This search uses PET-OMat-S+D3(BJ) in UPET to calculate the mean nearest-neighbour distance of 13 crystals that contain oxygen, one at a time, until one comes to 1.843 Å within 0.010 Å.

Here is the mean atomic mass of every candidate, which is known beforehand.

| candidate | mean atomic mass (u) |
|---|---|
| Cs2BiPO4 (C2) | 71.22 |
| TiWO5 (I4mm) | 44.53 |
| LiO (P6_3/mmc) | 11.47 |
| BaZr2PbO6 (P4/mmm) | 62.30 |
| Sr2HfTiO6 (Amm2) | 49.76 |
| ZrGeO4 (I4_1/a) | 37.98 |
| CaTiO3 (cubic perovskite) | 27.19 |
| TiZnO3 (R-3) | 32.25 |
| Al4Bi2O9 (Pbam) | 44.66 |
| AlHO2 (Pa-3) | 15.00 |
| AlGaO3 (R3m) | 28.94 |
| ScOF (P2_1/c) | 26.65 |
| MgSiO3 (R-3) | 20.08 |

For crystals that contain oxygen, earlier data suggest the mean atomic mass and the mean nearest-neighbour distance mostly rise together: a higher mean atomic mass usually means a larger mean nearest-neighbour distance. This steers the search.

The search opens with LiO, and the result is 1.786 Å. Too low, so the next pick has a higher mean atomic mass. That is AlHO2, at 15.00 u, and it comes out at 1.381 Å. Here the rule of thumb fails: AlHO2 lands further from the target. Mean atomic mass is clearly only part of the picture. The search continues. Since the value falls short, we turn to Sr2HfTiO6, with a higher mean atomic mass of 49.76 u. The result is 2.085 Å. By a straight line through the two latest points, the target corresponds to a mean atomic mass of about 37.81 u. We pick ZrGeO4, at 37.98 u, and get 1.848 Å. This crystal fits the target, and the search ends here.